The question is which of 9 crystals that contain lanthanum reaches a formation energy of -1.4862 eV/atom, within 0.1000 eV/atom. I compute the candidates one by one with PBEsol in CP2K. The table gives the mean nearest-neighbour distance of each candidate, taken from earlier calculations.

| candidate | structure | mean nearest-neighbour distance (Å) |
|---|---|---|
| LaScO3 | P-6m2 | 2.216 |
| LaGa2BiO6 | P4/mmm | 2.103 |
| La2Hg3Pt3 | Amm2 | 2.889 |
| La2MgO4 | I4/mmm | 2.134 |
| La2In8Ir | P4/mmm | 3.061 |
| La3GeN3O2 | Fmm2 | 2.150 |
| LaAl2 | cubic Laves | 3.035 |
| LaGa6 | Pm-3m | 2.555 |
| LaSc2AlN4 | P2/m | 2.203 |

My choice was guided by earlier results for crystals that contain lanthanum. In these, a larger mean nearest-neighbour distance mostly comes with a higher formation energy.

My first calculation is for La2In8Ir and gives -0.4587 eV/atom.

Too high, so next comes LaGa6 with a smaller mean nearest-neighbour distance of 2.555 Å, giving 0.2973 eV/atom.

The result for LaGa6 moved away from the target, against the rule of thumb, so the mean nearest-neighbour distance is not all that counts. I continue the search. To bring the value down, I pick LaGa2BiO6, with a smaller mean nearest-neighbour distance (2.103 Å), and get -2.0040 eV/atom.

Drawing a straight line through the last two results, I expect the target at a mean nearest-neighbour distance of about 2.205 Å. LaSc2AlN4, with 2.203 Å, is nearest and gives -1.4292 eV/atom.

This crystal meets the target of -1.4862 eV/atom, which ends the search.